This search finds the strain along [100] under uniaxial stress for which Mg4AuBi2Sb3 (Pm) reaches a volume per atom of 31.112 Å³, with a tolerance of 0.030 Å³. Runs use PBE in VASP. Permitted settings for the runs are -1.2, 0, +1.2 and +2.4 %. Intermediate values are not available.

Run 1 is at 0 %: 30.936 Å³. The value is too low. Since stretching a crystal usually gives it more volume, the next run uses +1.2 %, which gives 31.118 Å³.

The target is met within the tolerance, which ends the search. Exactly 31.112 Å³ corresponds to roughly +1.16 %, by interpolation between the runs.